### HfO2 (P2_1/c): setting the density by varying the biaxial strain in the (100) plane

The aim is to find the biaxial strain in the (100) plane that brings the density of HfO2 (P2_1/c) to 9.78 g/cm³, with a tolerance of 0.04 g/cm³. Runs were done with PBE in VASP 6.6.1. Calculations can be carried out at -3, -1.5, 0, +1.5 and +3 % only.

The first run, at 0 %, gives 9.98 g/cm³. The value so far is too high. Since stretching a crystal usually lowers its density, the next run uses +3 %, which gives 9.61 g/cm³. A linear estimate from the last two runs puts the target at about +1.6 %. The closest setting available, +1.5 %, was used and gives 9.80 g/cm³. The target of 9.78 g/cm³ is thus met within tolerance, and the search stops here.